The question is which biaxial strain in the (10-10) plane gives WMoN2 (P3m1) a strain normal to the plane of 5.5 %, within 0.4 %. Runs at several settings with PBE in VASP answer it. For reference, the available settings are -3, -1.5, +1.5 and +3 %, and no others.

Starting at +3 %, the calculation gives -3.3 %. A value that is too low calls for a change of setting, and a crystal that is stretched in a plane usually gets thinner across it. The next choice is +1.5 %, with a result of -1.7 %. The last step went the right way but not far enough, so the next run is at -3 %, further on. It gives 5.5 %. The value is now close enough to 5.5 %, and the search ends after three runs.